### Identifying, among crystals of three elements, a crystal with a given elastic constant C33

The question is which of 15 crystals of three elements has an elastic constant C33 of 746 GPa, within 20 GPa. The elastic constant C33 is calculated with PET-OMat-S in UPET, one candidate at a time. For each candidate, the volume per atom had already been calculated. These values are as follows.

```
candidate  structure  volume per atom (Å³)
NiCu2Ag         R-3m                13.115
ScAlCl6          R-3                23.308
NbMo5N6        P-3m1                10.219
BaHfS3      P6_3/mmc                25.772
CdHg4S5        I-4m2                26.806
Nb6C5N         P-31m                11.301
HfWTe8          P422                30.299
MgCuO2          P3m1                11.269
ZrMoTe8         P422                30.516
TaRu3Si2      P4/mmm                13.699
Si6PbC7        I-4m2                11.438
TaNbAl10        P312                16.306
WMoC            P3m1                12.632
InNi2Au2        P3m1                16.267
ZrSn3S8         R-3m                24.348
```

Earlier results for crystals of three elements show that those with a larger volume per atom mostly have a lower elastic constant C33, and this trend guided the choice. The initial candidate, HfWTe8, has a calculated elastic constant C33 of 63 GPa. As the value is below the target, NbMo5N6 is chosen next for its smaller volume per atom of 10.219 Å³, and it gives 754 GPa. Its result meets the target of 746 GPa within the tolerance, which identifies it as the crystal sought.